Calculations with PBE, run in SIESTA, are used to find the biaxial strain in the (0001) plane that brings the in-plane stress of ZnCdO2 (R3m) to -0.60 GPa, allowing 0.20 GPa either way. The choice is limited, as the calculations can be carried out only at -1, -0.5, +0.5 and +1 %.

A first calculation at +0.5 % comes out at 1.01 GPa. Because more stretching needs more tensile stress, a value that is too high points towards -1 %. Running that setting yields -1.37 GPa.

On a straight line through the last two points, the target falls at about -0.51 %. The closest setting we can use is -0.5 %, and it yields -0.69 GPa. Close enough to the target of -0.60 GPa, that result ends the search.